Selection from crystals that contain aluminium by Young's modulus

For 10 crystals that contain aluminium, the aim was to find one with a Young's modulus of 102.46 GPa, within 5.00 GPa. The Young's modulus was obtained one candidate at a time, with PBEsol in VASP 6.6.1.

The table below gives the formation energy for each candidate, as obtained in earlier calculations.

| candidate | structure | formation energy (eV/atom) |
|---|---|---|
| Al4Ni3Ru | Im-3m | -0.687 |
| Al2SbP | R3m | -0.258 |
| Al3As2P | I-4m2 | -0.474 |
| Al3SbAsP | P3m1 | -0.315 |
| AlGa2B3N6 | P31m | -0.755 |
| YAl2Ga2InN6 | C2 | -0.882 |
| Sc2AlN3 | Cmc2_1 | -1.721 |
| AlIn2As2N | Imm2 | -0.164 |
| Al3InP4 | P-43m | -0.473 |
| AlGaSe3 | Cc | -0.680 |

Among crystals that contain aluminium, earlier results indicate that the Young's modulus is mostly lower where the formation energy is higher. This served as a guide in the search.

First, Sc2AlN3 was calculated, with a result of 186.94 GPa.

To bring the result down, YAl2Ga2InN6 was taken next, as its formation energy of -0.882 eV/atom is higher. It gave 168.21 GPa.

Too high a result was obtained, and the next candidate, Al3As2P, was picked for its higher formation energy of -0.474 eV/atom. Its result is 105.43 GPa.

The tolerance is met, so this is the crystal that was being looked for.